The aim is to determine the pressure at which the band gap of CdSe (zinc blende) reaches 0.69 eV to within 0.02 eV. The question is addressed through calculations with PBE in the unnamed code. Runs were possible at -2, -1, 0, 0.3, 0.7, 1.5, 3, 5, 7.5 and 10 GPa only, and the discussion below is confined to these settings.

Beginning at 0 GPa, the first run returns 0.49 eV. As the value falls short of the target and the direction of change is not yet known, a second run is carried out at 1.5 GPa. It gives 0.56 eV. Linear estimation from the two latest runs suggests a setting of about 4.29 GPa. The nearest available choice, 5 GPa, is calculated next and yields 0.68 eV. This lies within the tolerance, and the search therefore ends after three runs.